To find which of 9 crystals of space group Cm reached a Young's modulus of 67.3 GPa, within 7.0 GPa, candidates were calculated singly with PET-OMAD-S in UPET. The volume per atom of the candidates had been calculated before, and the values appear in the table below.

```
candidate	volume per atom (Å³)
NaSiGeN3	11.412
Al3Ga3AsN5	12.514
GeSn3Pb3	35.538
Al6Ga4InBSb12	28.174
In5As2P3	26.492
Ga3SbAsP	23.477
Si2C	13.280
Si4SnC5	11.304
Ga6As4PN	20.056
```

For crystals of space group Cm, earlier results suggested that a larger volume per atom usually meant a lower Young's modulus, so the search followed that lead.

The search began with GeSn3Pb3, which gave 36.3 GPa.

That was too low, so the next candidate had a smaller volume per atom: In5As2P3, with 26.492 Å³. It gave 74.5 GPa.

The last two points, on a straight line, placed the target at a volume per atom of about 28.197 Å³. Among those left, Al6Ga4InBSb12 with 28.174 Å³ came closest. Its result was 68.5 GPa.

The match was close enough to 67.3 GPa, and the search among the crystals ended with this one.